We searched 13 crystals that contain phosphorus for one with a formation energy of −0.3341 eV/atom, within 0.0700 eV/atom. Each candidate was calculated in turn with PBEsol in VASP.

The table below lists the volume per atom of each candidate from earlier calculations.

\begin{tabular}{lrr}
\hline
candidate & structure & volume per atom (Å³) \\
\hline
In4SbAs2P & Amm2 & 29.063 \\
NbSiP & P4/nmm & 14.830 \\
MgGeP2 & I-42d & 21.916 \\
Al5As4P & R3m & 22.407 \\
Zn2PF & R-3m & 14.617 \\
CaAgPO4 & Cmcm & 12.687 \\
B5Sb2P3 & R3m & 14.027 \\
Al2InAsP4 & P3m1 & 21.994 \\
TaNbV2P4 & Cm & 14.267 \\
BaZn2P2 & P-3m1 & 21.364 \\
LaCdPO & R-3m & 19.738 \\
Na4ZnAsP & R3m & 25.519 \\
Al5As4P & I-4 & 22.398 \\
\hline
\end{tabular}

The choice of candidates followed a trend from earlier results for crystals that contain phosphorus. In these, the volume per atom and the formation energy mostly rise together.

BaZn2P2 was calculated first. It gives −0.6738 eV/atom. The result falls short of the target. Al5As4P (R3m), with its larger volume per atom of 22.407 Å³, gives −0.4577 eV/atom. To raise the result, we chose Na4ZnAsP, whose volume per atom is larger (25.519 Å³). This gives −0.3658 eV/atom. The result lies within the tolerance. This crystal is the one sought for a target of −0.3341 eV/atom, found after three runs.